### Search over pressure for a set band gap in WMoTe4 (P-6m2)

For WMoTe4 (P-6m2), the pressure is varied until the band gap comes within 0.010 eV of 0.472 eV. All runs use rev-vdW-DF2 in Quantum ESPRESSO. Only 0, 1, 2, 3 and 4 GPa can be used as settings.

The search starts at 0 GPa. The result there is 0.688 eV. The search began at the end of the range. That first value was too high. So the remaining settings all lie on one side. Next comes 1 GPa, which gives 0.612 eV. The next setting comes from a straight line through the last two runs, which gives about 2.8 GPa. The nearest available choice is 3 GPa. The run there gives 0.507 eV. A linear estimate from the last two runs puts the target near 3.7 GPa. The run is made at 4 GPa, the closest available setting. The result is 0.469 eV. This lies close enough to the target of 0.472 eV. The search stops after four runs.